Task: find the share of Ge replaced by Bi at which Pt3Ge2 (Cmcm) has a lattice parameter b of 12.373 Å, within 0.010 Å. The runs use PET-OMat-S in UPET. Runs are possible only at 0, 8.33, 12.5 and 25 %.

We begin at 12.5 % and get 12.597 Å. The result is too high. To find which way to go, the next run is at 8.33 %. It gives 12.531 Å.

The direction was right, but the step was too short. So we go on to 0 %. The result is 12.376 Å. This is within the tolerance of the target value. We stop here after three runs.